The question addressed was which of 8 crystals that contain magnesium would have a maximum zone-centre phonon frequency without LO shift of 210.35 cm⁻¹ with a tolerance of 20.00 cm⁻¹. Calculations with PET-OMAD-S in UPET were performed on one candidate at a time.

The candidates are listed below together with their mean atomic mass, which was known in advance.

| candidate | mean atomic mass (u) |
|---|---|
| Li3MgIn4 (P-4m2) | 63.05 |
| MgZnSe2 (P6_3mc) | 61.91 |
| MgS (wurtzite) | 28.18 |
| La6MgZn (P4/mmm) | 115.39 |
| MgZr2BrN3 (P4/mmm) | 46.95 |
| Lu2Mg9Sc (P-3m1) | 51.14 |
| Mg4Te2SeS (R3m) | 57.93 |
| Mg2Ge2N3Cl3 (R3) | 34.22 |

Earlier work on crystals that contain magnesium had shown a general tendency for a higher mean atomic mass to accompany a lower maximum zone-centre phonon frequency without LO shift, and the search followed this tendency.

The first calculation, for MgZnSe2, yielded 325.61 cm⁻¹. To lower the result, a candidate with a higher mean atomic mass was selected, namely Li3MgIn4 (63.05 u). It gave 315.66 cm⁻¹. The value lay above the target, so the search moved to a higher mean atomic mass. For La6MgZn, with 115.39 u, the calculation gave 180.05 cm⁻¹. The search ended without a match. The results so far, together with the rule that guided the search, placed the mean atomic mass of the wanted crystal between 63.05 u and 115.39 u, but none of the untried candidates had a mean atomic mass in that range. The closest result was that of La6MgZn, at 180.05 cm⁻¹.